## Candidates for a target density among crystals of three elements

Among 15 crystals of three elements, a crystal with a density of 7.872 g/cm³ ± 0.300 g/cm³ is sought. Candidates are calculated one by one with r2SCAN in GPAW. The mean atomic mass of each candidate is already known:

\begin{tabular}{lrr}
\hline
candidate & structure & mean atomic mass (u) \\
\hline
PdPtSi2 & Pmc2\_1 & 89.42 \\
V4CN3 & P3m1 & 32.23 \\
LiInSe2 & I-42d & 69.93 \\
ZnPbTe2 & R-3m & 131.94 \\
LaAgO3 & cubic perovskite & 58.96 \\
Cu2GeTe3 & Imm2 & 97.09 \\
Rb4TiSe4 & P-43m & 78.40 \\
Ni4Si3Ge & R3 & 48.96 \\
YRh3C & Pm-3m & 81.93 \\
WMo3N2 & C2/m & 83.28 \\
TiPdSn & half-Heusler & 91.00 \\
LaAuO3 & cubic perovskite & 76.78 \\
VWO5 & I4mm & 44.97 \\
Rh2IrSn & I4/mmm & 129.19 \\
FePtB & Fmmm & 87.25 \\
\hline
\end{tabular}

Earlier results for crystals of three elements show that those with a higher mean atomic mass mostly have a higher density. This guides the choice of candidates.

The first candidate is Rb4TiSe4. Its density comes out as 3.575 g/cm³.

The value is below the target. The next candidate, ZnPbTe2, has a higher mean atomic mass (131.94 u) and gives 7.650 g/cm³.

With a deviation from 7.872 g/cm³ inside the tolerance, this crystal is the one sought.